### Adjusting the ionisation energy of Tl4O3 (single layer) by biaxial strain in its plane

Using PBEsol in Quantum ESPRESSO 7.5, we look for the biaxial strain in its plane at which Tl4O3 (single layer) reaches an ionisation energy of 4.41 eV, allowing a deviation of 0.02 eV. It is worth keeping in mind that the runs are limited to a fixed set of settings, namely -2, -1, 0, +1 and +2 %.

A first calculation at 0 % yields 4.58 eV.

Too high, then. To learn which way to go, a second run is made at +2 %, and it gives 4.73 eV.

Drawing a straight line through the last two results, we expect the target near -2.3 %. We run the closest available setting, -2 %, and obtain 4.40 eV.

This result is close enough to the target of 4.41 eV, and the search stops after three runs.

The table below lists every run described above, in the order in which it was made.

| strain (%) | ionisation energy (eV) |
|---|---|
| 0 | 4.58 |
| 2 | 4.73 |
| -2 | 4.40 |